The biaxial strain in the (001) plane is varied until the mean nearest-neighbour distance of In2BiSbTe6 (R3m) comes to 3.0146 Å, within 0.0020 Å. The runs use PBE+D3(BJ) in VASP 6.6.1. Runs can only be done at -2, -1, 0, +1 and +2 %.

The first setting is 0 %, and it gives 2.9960 Å.

The current result is too low, and stretching a crystal usually moves its atoms apart. The search therefore continues with +2 %, which gives 3.0147 Å. This result is close enough to the target, so no further run is needed.